## Among crystals with the Heusler structure that contain cobalt, one crystal with the wanted density

The aim is to find, among 10 crystals with the Heusler structure that contain cobalt, one with a density of 7.3 g/cm³ within 0.1 g/cm³. Candidates are calculated one at a time with HSE06 in the unnamed plane-wave code.

The table below gives the known mean atomic mass of every candidate.

```json
[
  {"candidate": "MnCo2Ge", "mean atomic mass (u)": 61.4},
  {"candidate": "AlFeCo2", "mean atomic mass (u)": 50.2},
  {"candidate": "FeCo2Pb", "mean atomic mass (u)": 95.2},
  {"candidate": "LiCo2Ge", "mean atomic mass (u)": 49.4},
  {"candidate": "Al2CoNi", "mean atomic mass (u)": 42.9},
  {"candidate": "LiCo2Si", "mean atomic mass (u)": 38.2},
  {"candidate": "Al2CoIr", "mean atomic mass (u)": 76.3},
  {"candidate": "GaFeCo2", "mean atomic mass (u)": 60.9},
  {"candidate": "FeCo2Ge", "mean atomic mass (u)": 61.6},
  {"candidate": "CrCo2Ge", "mean atomic mass (u)": 60.6}
]
```

Among crystals with the Heusler structure that contain cobalt, a higher mean atomic mass has in earlier results mostly gone with a higher density. The search makes use of this.

First, CrCo2Ge is calculated, giving 8.8 g/cm³.

The value lies above the target. The next candidate has a lower mean atomic mass: Al2CoNi, at 42.9 u, which gives 6.0 g/cm³.

From a straight line through the last two points, a mean atomic mass of about 51.1 u is expected to meet the target. AlFeCo2 comes closest at 50.2 u and gives 7.3 g/cm³.

The calculation for AlFeCo2 gives 7.3 g/cm³, which meets the target after three runs.